### Setting the density of NiCu2Ag3Sn2 (Amm2) through the biaxial strain in the (010) plane

The goal is a density of 9.38 g/cm³ for NiCu2Ag3Sn2 (Amm2), within 0.01 g/cm³. We look for the biaxial strain in the (010) plane that gives it. The runs use PET-OMat-S in UPET. There are runs at -2.25, -1.5, -0.75 and 0 %. Those are the only settings we can use.

The first run is at -0.75 %. It gives 9.31 g/cm³. The value came out too low. What we know is that stretching a crystal usually lowers its density. So -2.25 % is the sensible next step. It gives 9.38 g/cm³. That is close enough to the target. The search took two runs.